The shear strain between [11-20] and [0001] at which MoN (NiAs type) reaches the target mean nearest-neighbour distance

At which shear strain between [11-20] and [0001] does the mean nearest-neighbour distance of MoN (NiAs type) reach 2.13 Å, within 0.01 Å? Calculations with LDA in CP2K are used to find out. The accessible settings are limited to 0, +2.25, +4.5 and +6.75 %.

The first run, at 0 %, gives 2.15 Å. A value too high at the extreme setting leaves settings on one side only. Of these, +2.25 % comes next. Its result is 2.13 Å. The target was 2.13 Å. This result is within the tolerance, so no further run is needed.